The Young's modulus of crystals that contain carbon and a search for a target value

The question here is which of 14 crystals that contain carbon has a Young's modulus of 105.48 GPa, within 10.00 GPa. The Young's modulus is calculated one candidate at a time with PET-OMAD-S in UPET. From previous calculations, the volume per atom is known for all of the candidates. These values are collected in the table.

```
candidate,structure,volume per atom (Å³)
Hf2Ta3V3C8,Pm,10.529
Si8Ge2SnC,C2,19.360
TaNb5C6,P-6m2,11.326
Si4Ge5Sn2C,Cm,21.113
TiTa3C4,Pm-3m,10.696
TaNb2MoC2,P3m1,13.345
ZrTa4C5,R-3m,11.238
TaNb2V3C6,P-6,10.957
ZrTi3C4,Pm-3m,10.728
TaNbC2,P4/mmm,10.981
Ge5C7,Pmm2,10.840
Hf3VC2N2,R3m,11.034
ZrTaC2,P-3m1,11.750
TiMoCN,R3m,9.792
```

Among crystals that contain carbon, the Young's modulus has mostly been found to decrease as the volume per atom becomes larger in earlier results, so this helped decide which candidate to try next. Starting with ZrTa4C5, the Young's modulus comes out as 410.03 GPa. This is too high, so the next candidate has a larger volume per atom: Si4Ge5Sn2C, with 21.113 Å³. It gives 103.69 GPa. Since this lies within the tolerance, this crystal is the one being searched for.